**Screening crystals that contain tin by band gap**

The search covers 13 crystals that contain tin. The goal is a band gap of 0.477 eV, within 0.080 eV. Each candidate is calculated in turn with LDA in GPAW.

For each candidate, the volume per atom is already known from earlier calculations. The values follow.

| candidate | structure | volume per atom (Å³) |
|---|---|---|
| HfSnO4 | P-4m2 | 10.86 |
| ZrSnPb2O6 | P4/mmm | 13.38 |
| HfSnO3 | cubic perovskite | 13.51 |
| CdSnTeSe | P3m1 | 31.39 |
| VSn4SeS9 | P3m1 | 20.80 |
| BeSnS2 | P3m1 | 20.80 |
| Si14SnPb | P-42m | 21.37 |
| SiSnC2 | P-6m2 | 16.19 |
| ScTaSn2O6 | P4/mmm | 12.72 |
| SnS | rock salt | 22.85 |
| Si3Ge5Sn3C | P3m1 | 22.08 |
| SnPbO3 | Amm2 | 13.26 |
| SiSn | rock salt | 21.24 |

Among crystals that contain tin, those with a larger volume per atom mostly have a smaller band gap. Earlier results show this. The search uses it.

The first candidate is ScTaSn2O6. Its band gap comes out at 1.472 eV. The result is above the target, so a crystal with a larger volume per atom comes next. This is BeSnS2, with 20.80 Å³. Its result is 0.421 eV. This crystal is the one sought. No further candidates need checking.